**The volume per atom of BeSe (wurtzite) as a function of biaxial strain in the (0001) plane, with a search for a target value**

I look for the biaxial strain in the (0001) plane at which the volume per atom of BeSe (wurtzite) comes to 16.8 Å³, within 0.1 Å³, using r2SCAN in GPAW. Only the settings -3, -1.5, 0, +1.5 and +3 % can be calculated here.

The first run, at 0 %, gives 17.3 Å³. The last result was too high. Since stretching a crystal usually gives it more volume, the target lies toward -3 %, and that run gave 16.4 Å³. Drawing a straight line through the last two results, I expect the target at about -1.7 %. At -1.5 %, the nearest setting, I get 16.9 Å³. It meets the target of 16.8 Å³ within the tolerance, so I made no further runs.